# Strain along the line at right angles to a shortest lattice vector under uniaxial stress required for a target band gap in Sb2TeSe2 (single layer)

The strain along the line at right angles to a shortest lattice vector under uniaxial stress at which the band gap of Sb2TeSe2 (single layer) reaches 1.09 eV, within 0.01 eV, is sought by calculations with HSE06@PBE in GPAW. Structural relaxation had been carried out separately, with r2SCAN, prior to these calculations. Runs are possible only at the following settings: 0, +0.75, +1.5 and +2.25 %.

The first run, at +1.5 %, gives 1.14 eV.
The value exceeds the target. Since the direction is not known from a single run, a second run is made at +2.25 %, giving 1.09 eV.
This lies within the tolerance of the target, and the search is stopped here.